# Searching among crystals of three elements for a given effective electron mass

Which of 8 crystals of three elements has an effective electron mass of 0.31 mₑ, to within 0.03 mₑ? We calculate the effective electron mass with PW91 in SIESTA 5.4.2, one candidate at a time. The crystal structures used here had been relaxed beforehand with PBEsol. We start from values of band gap that were already calculated for every candidate:

| candidate | structure | band gap (eV) |
|---|---|---|
| AlGaS3 | C2/m | 0.808 |
| ZrSO | P2_13 | 2.375 |
| Si3GeSn2 | I-4m2 | 0.321 |
| MgNiO2 | R-3m | 1.463 |
| Lu2Zr2O7 | Fd-3m | 2.248 |
| Si4SnC5 | R3m | 1.043 |
| Zr3Hf2O10 | I4/mmm | 3.381 |
| AlGa2As3 | P3m1 | 0.719 |

We let earlier results for crystals of three elements guide the choice. In those, a larger band gap mostly came with a larger effective electron mass.

The first candidate is AlGa2As3, and its effective electron mass comes out as 0.06 mₑ. Too low, then, and so the next candidate should have a larger band gap. We take MgNiO2 (1.463 eV) and find 1.88 mₑ. The last two results, joined by a straight line, reach the target at a band gap of roughly 0.821 eV. AlGaS3, with 0.808 eV, is the nearest candidate left, and its result is 0.61 mₑ. The search stops here without finding the crystal. The rule we followed, together with what we have computed, points to a band gap between 0.719 eV and 0.808 eV, but no candidate left to try has a value there. Of the crystals examined, AlGa2As3 came nearest, with 0.06 mₑ.